For AlGaIn4Te3Se3 (single layer), we search for the biaxial strain in its plane that gives a minimum direct gap of 1.742 eV within 0.030 eV, using r2SCAN in VASP 6.6.1. Runs exist only at the following settings: -1.5, -0.75, 0, +0.75 and +1.5 %.

At −0.75 %, the first calculation yields 2.165 eV. The result exceeds the target. To learn which way to move, we add a run at +0.75 % and get 1.867 eV.

The last two runs, joined by a straight line, point to about +1.38 %. The closest available setting, +1.5 %, gives 1.727 eV. This value falls within the tolerance of the target, so the search ends here after three runs.